Which of 12 crystals of space group R3m that contain nitrogen has a maximum zone-centre phonon frequency without LO shift of 561 cm⁻¹, within 20 cm⁻¹? To answer this, the maximum zone-centre phonon frequency without LO shift was calculated one candidate at a time using MACE-MPA-0 in MACE 0.3.16. The following table summarises the mean nearest-neighbour distance of each candidate as known from earlier calculations.

```
candidate	mean nearest-neighbour distance (Å)
ZrTaSiN	2.323
HfTi2Ta2N5	2.172
AlGaIn5N7	2.070
ZrHfNO	2.233
AlBN2	1.642
Al4SbAs2N	2.287
MgSnN2	2.069
Sc3In2N5	2.135
NbMoCN	2.165
ZrVSiN	2.243
ZrNbSiN	2.345
In5AsP3N	2.467
```

Among crystals of space group R3m that contain nitrogen, previous results suggest that when the mean nearest-neighbour distance is larger, the maximum zone-centre phonon frequency without LO shift is mostly lower, so this relation was used to select candidates.

The first candidate is ZrVSiN, whose maximum zone-centre phonon frequency without LO shift comes out as 328 cm⁻¹. As this is too low, a crystal with a smaller mean nearest-neighbour distance was needed, so AlGaIn5N7 (mean nearest-neighbour distance of 2.070 Å) came next and gave 722 cm⁻¹. From a linear estimate based on the last two results, the target lies at a mean nearest-neighbour distance of about 2.141 Å. I therefore chose Sc3In2N5, the nearest remaining candidate with 2.135 Å, which gives 611 cm⁻¹. Drawing a straight line through the last two results, the target would be reached at a mean nearest-neighbour distance of about 2.164 Å, so the nearest remaining candidate, NbMoCN (2.165 Å), was calculated next and gives 455 cm⁻¹. Over four runs, no crystal with the desired properties turned up. According to the guiding rule and the values computed along the way, the mean nearest-neighbour distance of the wanted crystal ought to lie between 2.135 Å and 2.165 Å, but none of the remaining candidates does. The nearest value we reached was Sc3In2N5's, at 611 cm⁻¹.